### Determination of the biaxial strain in the (001) plane at which Si2GeO6 (C2) attains a target in-plane stress

It was to be determined at which biaxial strain in the (001) plane the in-plane stress of Si2GeO6 (C2) comes to 0.90 GPa within 0.20 GPa. Calculations were performed with UPET at the PET-MAD-S 1.6 level. Only the settings -2, -1, +1 and +2 % can be used for the runs.

Initially, −1 % was used, and −0.86 GPa was obtained.

So far the result is too low. It is known that more stretching needs more tensile stress. Accordingly, +1 % is chosen as the next setting, and 0.82 GPa is obtained.

This lies within the tolerance, and the search is ended.